Which of 8 crystals of space group P3m1 that contain arsenic reaches a minimum direct gap of 0.36 eV, within 0.02 eV? We answer by computing candidates in turn with HSEsol in the unnamed plane-wave code. We used structures relaxed previously with PBEsol.

The table below lists the known mean atomic mass of each candidate.

| candidate | mean atomic mass (u) |
|---|---|
| GaInSbAs | 95.3 |
| B3Sb2As | 58.5 |
| AlGaInAs3 | 72.7 |
| AlInSbAs | 84.6 |
| AlB2Sb2As | 61.2 |
| AlGa2Sb2As | 80.8 |
| B3AsPN | 25.4 |
| Al3Sb2As | 66.6 |

Previous results on crystals of space group P3m1 that contain arsenic indicate that the minimum direct gap is mostly smaller where the mean atomic mass is higher. The search relies on this trend.

1. B3Sb2As is calculated first. The result is 1.13 eV.
2. The value lies above the target, so we move to a higher mean atomic mass. GaInSbAs has 95.3 u and gives 0.36 eV.

The search is complete after two runs, as this crystal meets the target within the tolerance.